### Screening crystals that contain tantalum for a target maximum zone-centre phonon frequency without LO shift

We search 13 crystals that contain tantalum for a maximum zone-centre phonon frequency without LO shift of 435.0 cm⁻¹, within 20.0 cm⁻¹, with one PET-OMat-S calculation in UPET per candidate. Earlier calculations give the following values of mean nearest-neighbour distance for the candidates.

\begin{tabular}{lrr}
\hline
candidate & structure & mean nearest-neighbour distance (Å) \\
\hline
TaMo7N8 & P3m1 & 2.173 \\
ZrTa2Si6 & C222 & 2.604 \\
TaGe2Pb2C & P3m1 & 2.499 \\
BaTaInSi2 & Cmmm & 2.765 \\
HfTaSiGe & P2\_1/m & 2.598 \\
TiTaIrMo & F-43m & 2.743 \\
TiTaW2 & P4/mmm & 2.783 \\
Li8TaO6 & R-3 & 1.936 \\
TaNbSi2 & Heusler & 2.735 \\
Ti2TaNi6Pt3 & Pmm2 & 2.602 \\
TaRuO4 & Cmmm & 2.013 \\
ZrTaAlC & P6\_3mc & 2.387 \\
TaNb5N6 & Pmm2 & 2.237 \\
\hline
\end{tabular}

Previous results for crystals that contain tantalum link a larger mean nearest-neighbour distance mostly to a lower maximum zone-centre phonon frequency without LO shift, and the choice is based on this.

1. For the first candidate, ZrTaAlC, the maximum zone-centre phonon frequency without LO shift is 630.5 cm⁻¹.
2. A larger mean nearest-neighbour distance should lower the result, so TaNbSi2 (2.735 Å) is calculated next, giving 254.7 cm⁻¹.
3. A straight line through the last two results puts the target at a mean nearest-neighbour distance of about 2.568 Å. Of those left, HfTaSiGe (2.598 Å) comes nearest and gives 423.0 cm⁻¹.

It is thus the crystal sought, identified after three runs.